# The strain along [11-20] under uniaxial stress at which Os (hcp) reaches a given Fermi velocity

At which strain along [11-20] under uniaxial stress does the Fermi velocity of Os (hcp) reach 8.19 ×10⁵ m/s, within 0.01 ×10⁵ m/s? Calculations with PBEsol in CP2K answer this. Only a discrete set of settings can be examined here, namely -2, -1, 0, +1 and +2 %.

We begin at 0 % and obtain 8.11 ×10⁵ m/s.

This is too low, and a single run does not tell us in which direction to move, so a second run is made at +1 %. It gives 8.07 ×10⁵ m/s.

Drawing a straight line through the last two results, we expect the target at about -2.0 %. The closest setting we can use is -2 %. It gives 8.19 ×10⁵ m/s.

The target of 8.19 ×10⁵ m/s is thus met within the tolerance, and the search ends.